# Search over biaxial strain in the (110) plane for a target minimum direct gap in Cd2SiSnP4 (I-4)

For Cd2SiSnP4 (I-4), the goal is a minimum direct gap of 1.01 eV within 0.02 eV, and the biaxial strain in the (110) plane that gives it is sought through PBEsol calculations in GPAW. Structures used here come from an earlier relaxation with r2SCAN. The available settings were limited to -2.4, -1.2, 0, +1.2 and +2.4 %.

Starting at 0 %, the calculation gives 1.09 eV.

A second run at -1.2 % is needed, because the value is too high and one point alone does not show the direction. It gives 1.17 eV.

From a linear estimate through the last two runs, the target lies near +1.2 %, so the next run is at +1.2 %, the closest setting available. It gives 1.00 eV.

That result lies close enough to 1.01 eV, so no further run is needed.

The table that follows gives every run in the sequence in which it was carried out.

```
strain (%)  minimum direct gap (eV)
0                              1.09
-1.2                           1.17
1.2                            1.00
```